At what share of Ni replaced by Co is the density of states near the Fermi level of Ni3RuSi8 (Pm-3m) equal to 0.22 states/eV per atom, within 0.01 states/eV per atom? PBE calculations in VASP give the answer. Runs are possible only at the following settings: 0, 33.3, 66.7 and 100 %.

Starting at 66.7 % gives 0.40 states/eV per atom. Too high. One point gives no direction, so the next run is at 0 %, with 0.22 states/eV per atom. This meets the target of 0.22 states/eV per atom within the tolerance, and the search ends after two runs.